## Crystals of two elements screened by maximum zone-centre phonon frequency without LO shift

This search looks among 11 crystals of two elements for a maximum zone-centre phonon frequency without LO shift of 98.61 cm⁻¹ within 20.00 cm⁻¹. Candidates are taken one by one, and each is calculated with PBE+D3(BJ) in VASP.

We already have the mean atomic mass for each crystal, as follows.

| candidate | structure | mean atomic mass (u) |
|---|---|---|
| KH | rock salt | 20.05 |
| PbS2 | P4_2/nmc | 90.44 |
| TaAs2 | I4/mmm | 110.26 |
| CaBr2 | Pnnm | 66.63 |
| SrHg | CsCl type | 144.11 |
| HgBr2 | R-3m | 120.13 |
| MgS | zinc blende | 28.18 |
| InS | P6_3/mmc | 73.44 |
| GaN | zinc blende | 41.87 |
| ZnCl2 | P4_2/nmc | 45.43 |
| CsAu | CsCl type | 164.94 |

We can use a trend from earlier results for crystals of two elements: those with a higher mean atomic mass mostly show a lower maximum zone-centre phonon frequency without LO shift.

CsAu is the first candidate. Its result is 58.52 cm⁻¹. The result is too low. Going to a lower mean atomic mass leads us to SrHg (mean atomic mass 144.11 u), with a result of 91.77 cm⁻¹. That is within the tolerance, so the search ends with this crystal.